Search over strain along [0001] under uniaxial stress for Si4Ge (R3m). Target transverse strain: -0.31 % within 0.03 %. Each run is a PBE calculation in VASP. The available settings are -2, -1, +1 and +2 %. No others can be run.

Run 1, at -2 %: 0.34 %. Current value: too high. Since a crystal that is stretched in one direction usually shrinks across it, the search moves toward +1 %. The run at +1 % gives -0.16 %. The last two points on a straight line give about +1.9 % for the target. The run goes to +2 %, the nearest option, and gives -0.30 %. The target was -0.31 %. This result is within the tolerance. No further runs are needed.